For Si2CO6 (C2), the strain along [010] under uniaxial stress giving an effective hole mass of 2.893 mₑ, within 0.020 mₑ, was sought. The runs used PBE+D3 in Quantum ESPRESSO 7.5. The geometries used here came from an earlier relaxation with LDA. Runs were available for -2.4, -1.2, 0, +1.2 and +2.4 %, and only for these.

At 0 %, the starting point, the result was 2.778 mₑ.

A second run was made at +1.2 %, because the value was too low and one run did not show the direction. This run gave 2.688 mₑ.

A straight line through the last two runs reached the target at about -1.5 %. The nearest available setting was -1.2 %, which gave 2.905 mₑ.

With this the target of 2.893 mₑ was met within the tolerance, and the search stopped.

The following table records every run in the order it was made.

| strain (%) | hole mass (mₑ) |
|---|---|
| 0 | 2.778 |
| 1.2 | 2.688 |
| -1.2 | 2.905 |